Sought: one of 9 crystals of space group P-3m1 that contain fluorine with a density of 3.77 g/cm³, within 0.10 g/cm³. Candidates are calculated one at a time with PBEsol in VASP 6.6.1. The following table gives the known mean atomic mass of each candidate.

```
candidate  mean atomic mass (u)
BaZn2F6                      42
Li2MnF6                      20
ZnCd2F6                      45
Ca2PF                        33
K2GeF6                       29
ScF3                         25
BaCa2F6                      37
K2SnF6                       35
Lu2YF9                       51
```

The choice is guided by earlier results for crystals of space group P-3m1 that contain fluorine: a higher mean atomic mass usually comes with a higher density.

1. First candidate: BaCa2F6. Its density comes out as 3.97 g/cm³.
2. Too high. Next is a crystal with a lower mean atomic mass: K2SnF6, at 35 u. It gives 3.72 g/cm³.

This meets the target within the tolerance, so the search ends here with this crystal.